A target density of states near the Fermi level of 0.786 states/eV per atom for KMnP (P4/nmm), within 0.010 states/eV per atom, is approached by varying the pressure, with each run computed using LDA in SIESTA. Structural relaxation was performed separately, using PBE, before the properties were computed. Runs could be performed at 0, 2, 4 and 8 GPa only.

At 0 GPa, a value of 0.815 states/eV per atom is obtained.

The value from the first run at an extreme setting was found to be too high, which left settings on one side only. 2 GPa was taken next and gave 0.786 states/eV per atom.

The search is concluded at 2 GPa, where 0.786 states/eV per atom meets the target. Two runs were performed in total.